# TiO2 (P4_2/mnm): volume per atom against share of Ti replaced by Si

The target is a volume per atom of 9.183 Å³ for TiO2 (P4_2/mnm), within 0.100 Å³. The setting to vary is the share of Ti replaced by Si. Each run uses PBEsol in GPAW. The choice of setting is limited to 0, 25, 50, 75 and 100 %.

At 100 %, the first run gives 7.955 Å³. The first value was too low, and it came from an end setting. Only one direction is open. The next run uses 50 % and gives 9.157 Å³. This meets the target 9.183 Å³. No further runs are needed.